Which of 10 crystals of space group P-3m1 has a minimum direct gap of 0.8 eV, within 0.1 eV? The minimum direct gap is calculated with r2SCAN+D3(BJ) in VASP, one candidate at a time. For every candidate, the mean atomic mass is known in advance, as the table shows.

| candidate | mean atomic mass (u) |
|---|---|
| CaH2O2 | 14.82 |
| Mg3Sb2 | 63.29 |
| SrMg2Bi2 | 110.84 |
| CaMg2Bi2 | 101.33 |
| In2Se3 | 93.31 |
| Mg2Sc2Te2S3 | 54.43 |
| BaMg2Bi2 | 120.78 |
| GeSn3Se4S4 | 72.74 |
| TiP2O6F2 | 22.16 |
| CuI | 95.22 |

Among crystals of space group P-3m1, a higher mean atomic mass has mostly gone with a smaller minimum direct gap in earlier results. That is used here to pick candidates. First up is Mg3Sb2, which gives 1.8 eV. Too high, so the next pick has a higher mean atomic mass. That is In2Se3, at 93.31 u, and it comes out at 0.8 eV. That is a match, which ends the search after two runs.